Finding the biaxial strain in the (010) plane that gives CrSb2 (Pnn2) a wanted in-plane stress

We want the in-plane stress of CrSb2 (Pnn2) to be 3.25 GPa, within 0.40 GPa, and vary the biaxial strain in the (010) plane to get there. The calculations use PBE in VASP. The available settings are -3, -1.5, +1.5 and +3 %. Runs at other values are not possible.

Run 1 is at -3 %. It gives -5.06 GPa. The value so far is too low. Since more stretching needs more tensile stress, the next setting should lie on the side that corrects this, so the next run uses +1.5 %. It gives 2.13 GPa. The value came closer but is still short of the target, so we continue to +3 % and get 3.97 GPa. The best that the available settings offer is +3 %, with 3.97 GPa, and that is still outside the tolerance. The target 3.25 GPa lies between the results for the neighbouring settings +1.5 % and +3 %. A straight line through those two results crosses the target at about +2.4 %.